Using HSE06@PBE in GPAW, we calculate the minimum direct gap of 10 crystals of 5 elements one by one until we find a value within 0.20 eV of 5.38 eV. Structural relaxation was done separately, with r2SCAN, ahead of the calculations reported here. The mean atomic mass is already known for every candidate and is listed below.

\begin{tabular}{lrr}
\hline
candidate & structure & mean atomic mass (u) \\
\hline
CsRbSiI5Br & Imm2 & 106.8 \\
Cs2GeSnBr2Cl4 & I4/mmm & 75.9 \\
AlGa3InSbAs4 & Cm & 77.2 \\
CsRbPdIBr5 & Imm2 & 94.6 \\
ZnCdSiGeO6 & R3 & 37.4 \\
MgHfCdGeO6 & R3 & 48.4 \\
RbZn2BO3F2 & R32 & 34.8 \\
CsRbSnI5Cl & Imm2 & 111.9 \\
RbZn2BBr2O3 & R32 & 48.3 \\
BaNaHfNbO6 & F-43m & 52.8 \\
\hline
\end{tabular}

In earlier results for crystals of 5 elements, candidates with a higher mean atomic mass mostly showed a smaller minimum direct gap. That trend guides the selection here.

Starting with RbZn2BO3F2, we obtain 6.02 eV.

Since the value is too high, the next choice is RbZn2BBr2O3, whose mean atomic mass of 48.3 u is higher. It yields 5.37 eV.

That meets the requirement, and this crystal is the one the search was after. The search took two runs.